I want to find, among 10 crystals of space group P3m1, one with a band gap of 0.744 eV, within 0.060 eV. I compute the candidates one after another with PBEsol in FLEUR. All structures used here had first been relaxed with PBE. For every candidate I already have the mean atomic mass:

<table>
<tr><th>candidate</th><th>mean atomic mass (u)</th></tr>
<tr><td>Ga4As3P</td><td>66.83</td></tr>
<tr><td>YScInN3</td><td>48.45</td></tr>
<tr><td>In4As3P</td><td>89.38</td></tr>
<tr><td>Mg2Cd2TeS3</td><td>62.15</td></tr>
<tr><td>Ta2CuAgS4</td><td>82.69</td></tr>
<tr><td>AlB3N4</td><td>14.43</td></tr>
<tr><td>Ga2SbN</td><td>68.80</td></tr>
<tr><td>Al4As3P</td><td>45.46</td></tr>
<tr><td>CdSnN2</td><td>64.78</td></tr>
<tr><td>ZnCdTeSe</td><td>96.09</td></tr>
</table>

For crystals of space group P3m1, earlier results show the mean atomic mass and the band gap mostly moving in opposite directions: a higher mean atomic mass, a smaller band gap. I choose the candidates with this in mind. Run 1: Al4As3P, with a band gap of 1.551 eV. Too high. The next candidate has a higher mean atomic mass: Mg2Cd2TeS3 (62.15 u). The result is 0.244 eV. The linear estimate points to a mean atomic mass of about 55.77 u. I take YScInN3, whose mean atomic mass of 48.45 u is nearest among the remaining ones, and get 1.129 eV. Outcome: no crystal found. The window for the mean atomic mass set by the results and the search rule runs from 48.45 u to 62.15 u, and I have no untried candidate inside it. Closest result: YScInN3, 1.129 eV.